The aim is to find the biaxial strain in the (001) plane at which the strain normal to the plane of Al2Os (I4/mmm) reaches 0.6 %, to within 0.1 %. This is determined from calculations with PBE in Quantum ESPRESSO 7.5. Calculations are available only at -1.6, -0.8, +0.8 and +1.6 %.

At -1.6 %, the first calculation gives 1.2 %. At this stage the result is too high. It is known that a crystal that is stretched in a plane usually gets thinner across it, so the search moved to +0.8 %, which gave -0.5 %. On a linear estimate from the two latest runs, the target lies near -0.75 %. The nearest setting is -0.8 %, giving 0.6 %. This meets the target within the tolerance, so the search is complete after three runs.

The table below gives every run, in chronological order.

```
strain (%)  normal strain (%)
-1.6                      1.2
0.8                      -0.5
-0.8                      0.6
```